GaAs (zinc blende): vary biaxial strain in the (001) plane until the maximum zone-centre phonon frequency without LO shift is 260 cm⁻¹ (tolerance 1 cm⁻¹). Calculated with PBE using VASP 6.6.1. Runs are available only at -3, -2, -1 and 0 %.

The first calculation, at -3 %, gives 264 cm⁻¹. Result of the first run is above the target. That run already sat at the limit of the range, so the search can only move one way. -1 % gives 256 cm⁻¹. From a linear fit to the last two runs, target near -2.0 %. Closest setting -2 % gives 260 cm⁻¹. This is within the tolerance around the target of 260 cm⁻¹, so the search ends here after three runs.